Finding the biaxial strain in the (0001) plane that gives Si5SnC6 (P3m1) the in-plane stress we want

At what biaxial strain in the (0001) plane does the in-plane stress of Si5SnC6 (P3m1) reach 10.395 GPa, to within 1.000 GPa? In this example we answer that question with GFN1-xTB calculations in tblite 0.8.0. Runs are possible at -2.4, -1.2, +1.2 and +2.4 %, and at no other settings in between or beyond these.

Our first calculation is at -2.4 %. The result is -12.817 GPa. So far the value is too low. Since more stretching needs more tensile stress, the next setting to try is -1.2 %, which gives -6.155 GPa. The last step went the right way but not far enough, so we go further, to +1.2 %. This gives 5.633 GPa. If we draw a straight line through the last two results, it meets the target at roughly +2.2 %. We therefore run at +2.4 %, the closest available setting, and get 10.733 GPa. The result is close enough to the target value of 10.395 GPa, so no further runs are needed.